Which of 9 crystals that contain lead has an effective electron mass of 0.589 mₑ, within 0.050 mₑ? We calculate the effective electron mass one candidate at a time with PBE in VASP. Previous calculations supply the band gap for all candidates. We list them here.

| candidate | structure | band gap (eV) |
|---|---|---|
| SiPbB2O6 | R-3 | 4.4 |
| HfAl2PbO6 | P-3m1 | 1.2 |
| W2Pb6Br3ClO10 | Amm2 | 2.5 |
| Ba4ZrHf2PbO12 | I4/mmm | 2.2 |
| ZnCdSnPb2Se5 | Cm | 0.4 |
| Ag2PbO2 | C2/c | 1.3 |
| SnPb4Te5 | I4/mmm | 0.6 |
| MgPb2SeS2 | Imm2 | 0.7 |
| ScPb2BiO6 | Fm-3m | 1.8 |

The choice of candidates follows earlier results for crystals that contain lead, in which those with a larger band gap mostly show a larger effective electron mass. We begin with ScPb2BiO6 and obtain an effective electron mass of 0.451 mₑ. Too low, so we pick W2Pb6Br3ClO10, with a larger band gap of 2.5 eV, and get 1.612 mₑ. A straight line through the last two results puts the target at a band gap of about 1.9 eV. Of the crystals left, Ba4ZrHf2PbO12 comes nearest, with 2.2 eV. It gives 0.549 mₑ. The search therefore ends with this crystal as the one we are looking for.